## Crystals of space group P3m1 screened for a target maximum zone-centre phonon frequency without LO shift

Which of the 9 crystals of space group P3m1 reaches a maximum zone-centre phonon frequency without LO shift of 257 cm⁻¹, within 20 cm⁻¹? The candidates are calculated in turn with PET-OMat-S, using UPET 0.3.1.

The following table gives the known mean atomic mass of every candidate.

```
candidate    mean atomic mass (u)
ScGaInN3                     45.3
Cd2Hg2Te3Se                 136.0
Ta2NbMoP4                    84.3
GaIn2AsN2                    67.0
WMoSi2C4                     48.0
Cu3AgPt2                    114.8
Li18Ga5Si3                   21.5
Si5C7                        18.7
CoNiCu                       60.4
```

Among crystals of space group P3m1, a higher mean atomic mass has mostly been found together with a lower maximum zone-centre phonon frequency without LO shift in earlier results. The search makes use of this.

Starting with ScGaInN3, the maximum zone-centre phonon frequency without LO shift is found to be 597 cm⁻¹.

Since the value lies above the target, Ta2NbMoP4 follows, with its higher mean atomic mass of 84.3 u. It yields 419 cm⁻¹.

From the last two results, a linear estimate places the target near a mean atomic mass of 119.8 u. Cu3AgPt2, with 114.8 u, is the nearest candidate left and gives 247 cm⁻¹.

The result falls within the tolerance, and the search among the crystals stops here after three runs.